Runs with PBE0+D3(BJ) in the unnamed plane-wave code were carried out on Ba2ZrTiO6 (Fm-3m) to find the strain along [110] under uniaxial stress that gives a minimum direct gap of 4.58 eV, within 0.01 eV. The crystal structures had been relaxed with PBEsol before these calculations were made. The runs are limited to 0, +0.5, +1 and +1.5 %, and no other settings can be calculated.

A first run was made at 0 %, giving 4.67 eV. The first run was made at an end of the available range, and the value obtained was too high. Only settings on one side therefore remain, and +1 % is used next. A value of 4.61 eV is obtained.

According to a straight line through the last two points, the target lies at about +1.50 %. A run at the nearest setting, +1.5 %, yielded 4.58 eV. This agrees with the target of 4.58 eV within the tolerance. The search is therefore completed, after three runs.